The volume per atom of Si2GeO6 (C2) as a function of strain along [010] under uniaxial stress: search for the target value

For Si2GeO6 (C2), the strain along [010] under uniaxial stress giving a volume per atom of 13.41 Å³ within 0.01 Å³ is located with PBE calculations in CP2K. The settings available for runs are limited to -1, -0.5, 0, +0.5 and +1 %.

The calculation at 0 % yields 13.31 Å³.

It is known that stretching a crystal usually gives it more volume. With the current value too low, +1 % was therefore chosen next, and 13.41 Å³ was obtained.

The target of 13.41 Å³ is thus met within the tolerance, and the search is concluded after two runs.